Search over strain along [110] under uniaxial stress for a target uniaxial stress of Li3Sb (Fm-3m)

Calculations with CP2K 2026.2 at the PBE level are used to find the strain along [110] under uniaxial stress at which Li3Sb (Fm-3m) has a uniaxial stress of −1.0 GPa ± 0.1 GPa. No runs are provided outside the set -1.6, -0.8, +0.8 and +1.6 %.

The first run, at −0.8 %, gives −0.5 GPa. −1.6 % is chosen next. The value so far is too high, and more stretching needs more tensile stress. The run with −1.6 % gives −1.0 GPa. This value meets the target within the tolerance, and the search is finished after two runs.